### Screening crystals that contain nickel by effective electron mass

Among 10 crystals that contain nickel, the aim was an effective electron mass of 1.581 mₑ to within 0.100 mₑ. Each candidate was calculated in turn with PBEsol in Quantum ESPRESSO 7.5. The table below lists the band gap of each candidate from earlier calculations.

| candidate | structure | band gap (eV) |
|---|---|---|
| CsKNiF6 | F-43m | 1.7 |
| RbKNiF6 | F-43m | 1.8 |
| SrNiO3 | P6_3mc | 1.2 |
| HfNiSi | half-Heusler | 0.7 |
| Zr4NiPt3Ge4 | R3m | 0.9 |
| ZrNiGe | half-Heusler | 0.7 |
| Hf2NiPtSn2 | R3m | 0.6 |
| CsRbNiF6 | F-43m | 1.8 |
| Ti4Ni4SiGe3 | P-43m | 0.7 |
| Ti2AlNi2Sb | R3m | 0.5 |

Among crystals that contain nickel, earlier results had shown that the effective electron mass was mostly larger where the band gap was larger. We used this to pick candidates. We started with Ti2AlNi2Sb, which gave 0.860 mₑ. This was too low, so the next candidate had a larger band gap: HfNiSi, at 0.7 eV. It gave 0.616 mₑ. For HfNiSi, the value went the wrong way, which showed that the band gap was not the only factor. We carried on. To bring the value up, we picked Zr4NiPt3Ge4, with a larger band gap of 0.9 eV, and obtained 1.248 mₑ. The value fell short of the target, so we moved to a larger band gap and took SrNiO3 (1.2 eV), which gave 1.546 mₑ. This was the crystal the search had been looking for, found after four runs.